**Search among point defects in crystals that contain carbon for a target substitution energy**

Aim: among 9 point defects in crystals that contain carbon, find one with a substitution energy of 2.72 eV (tolerance 0.10 eV). Each candidate is calculated in turn with PBEsol, using the unnamed plane-wave code.

Earlier calculations already give the change in volume per atom of every candidate. Listed below.

```
candidate   crystal structure                      defect  change in volume (%)
TiVRuC                  P-3m1   B-doped, cell of 32 atoms                 0.580
Hf2Ti4C3N3                 Cm  Si-doped, cell of 24 atoms                 4.500
Ti2GaC               P6_3/mmc   B-doped, cell of 32 atoms                 0.900
ZrSiC2                 P6_3mc  La-doped, cell of 32 atoms                 1.971
Ti3VAl2C2                P3m1  Ta-doped, cell of 32 atoms                 0.301
Hf3Ti3C2N4                 Cm  Sn-doped, cell of 36 atoms                 1.766
ThNi2B2C               I4/mmm  Co-doped, cell of 30 atoms                -0.178
TaWC                     P3m1   O-doped, cell of 27 atoms                 0.092
Ta2Nb2C3                  R3m  Hf-doped, cell of 28 atoms                 0.790
```

Guide for the search: among point defects in crystals that contain carbon, the change in volume per atom and the substitution energy have mostly risen together in earlier results, a larger change in volume per atom going with a higher substitution energy. Started with O-doped TaWC. Its substitution energy comes out at -0.11 eV. That is below the target. Moved to a larger change in volume per atom with La-doped ZrSiC2, at 1.971 %. Result: 2.72 eV. This is the crystal sought (target 2.72 eV). Search stopped after two runs.